Calculations with PBE in FLEUR are used to find the pressure at which the band gap of PbTe (rock salt) comes to 0.712 eV, within 0.004 eV. Relaxation of the crystal structures was carried out earlier with r2SCAN. For this question, results can be obtained at 0, 0.5, 1 and 2 GPa only.

A first run was made at 0 GPa, giving 0.802 eV.

Since the first run, at an extreme setting, gave a value that was too high, the settings on one side only are left. The next run is made with 1 GPa, giving 0.758 eV.

The linear estimate based on the last two runs is about 2.05 GPa. Since 2 GPa is the nearest available setting, it was chosen, giving 0.714 eV.

The result lies within the tolerance of the target, and no further runs are made. In total, three runs were required.